Which of the 9 crystals of space group P6_3/mmc that contain carbon has a volume per atom of 17.54 Å³, to within 0.20 Å³? The volume per atom is calculated for one candidate at a time with PET-MAD-S 1.6 in UPET.

For all candidates, the mean atomic mass is available in advance:

| candidate | mean atomic mass (u) |
|---|---|
| Zr3AlC2 | 54 |
| Ti2Al3C4 | 25 |
| TiNb2AlC2 | 47 |
| LiBC | 10 |
| V2GaC | 46 |
| Nb3C2 | 61 |
| Hf2InC | 121 |
| Hf2Al3C4 | 54 |
| Zr2Al3C4 | 35 |

Earlier results for crystals of space group P6_3/mmc that contain carbon show that those with a higher mean atomic mass mostly have a larger volume per atom, and this guides the choice of the next candidate.

For the first candidate, Zr3AlC2, the result is 16.01 Å³. Since the value is too low, Nb3C2 is tried next because of its higher mean atomic mass of 61 u. Its result is 13.48 Å³. Unexpectedly, Nb3C2 moves the result away from the target, indicating that more than the mean atomic mass is at work. Further candidates are therefore calculated. Since the value is too low, Hf2InC is tried next because of its higher mean atomic mass of 121 u. Its result is 17.47 Å³. This is the crystal the search was looking for, so it ends here.